The question is which of 13 films that contain gallium has an ionisation energy of 4.457 eV, within 0.100 eV. The ionisation energy is calculated with PBE+D3 in SIESTA, one candidate at a time. The crystal structures had been relaxed beforehand with PBE. Earlier calculations give the band gap of each candidate, as listed in the table below.

```
candidate,crystal structure,film,band gap (eV)
GaN(10-10),wurtzite,11.2 Å,1.521
AlGaInAs3(010),Cm,8.3 Å,1.333
AlGa3S6(010),Cm,3.7 Å,1.384
Al2Ga2InSb5(11-20),R3m,8.9 Å,0.834
GaAlP2(010),Pmc2_1,13.4 Å,1.407
GaIn2P3(100),I-4m2,8.2 Å,1.304
AlGa4P5(100),I-4,8.7 Å,1.215
Al2GaP3(100),I-4m2,5.8 Å,0.453
Ga2O3(100),C2/m,12.1 Å,1.928
Na2LiGaAs2(110),Cmce,4.6 Å,0.863
AlGaO3(11-20),R3c,9.9 Å,2.096
InGaZnO4(11-20),R3m,8.4 Å,1.371
Ga5As3P2(11-20),R3m,4.0 Å,1.787
```

Earlier results for films that contain gallium show that those with a larger band gap mostly have a higher ionisation energy. The choice of candidate follows this rule.

First, GaAlP2(010) is calculated, giving 5.363 eV. Too high. Moving to a smaller band gap, the next candidate is Na2LiGaAs2(110) (0.863 eV), which gives 3.575 eV. The last two results, joined by a straight line, point to a band gap of about 1.131 eV. Of the remaining crystals, AlGa4P5(100), with 1.215 eV, is closest and gives 4.498 eV. This crystal is therefore the one sought, found after three runs.